## Finding a crystal with a set band gap among crystals of space group C2/m

The task was to find, among 15 crystals of space group C2/m, one whose band gap was 0.50 eV within 0.10 eV. Candidates were calculated one at a time with PBE in VASP 6.6.1. The structures had been relaxed beforehand with r2SCAN. For guidance, the mean atomic mass was already available for every candidate, as listed.

```
candidate   mean atomic mass (u)
WSiGe                      94.85
PbSbS2Br                   94.60
ZrHfGe2O8                  45.25
YGa6InN8                   45.88
WGeSn                     125.06
Mg4ZnO5                    24.26
Ta10NbV                   162.78
LaY5Nb2O14                 45.15
SiGeSn2O8                  38.84
In2O3                      55.53
SiGe2                      57.78
LuScTi2O7                  38.88
Cd4TeSeS2                  90.04
Li3Al2GaO6                 20.04
TaW6                      183.43
```

Earlier results for crystals of space group C2/m showed that those with a higher mean atomic mass mostly had a smaller band gap, and this guided the choice.

For the first candidate, In2O3, the band gap came out as 0.70 eV. Since the result was too high, we chose SiGe2, with a higher mean atomic mass of 57.78 u. It gave 0.50 eV. It met the target of 0.50 eV, so no further crystals were examined.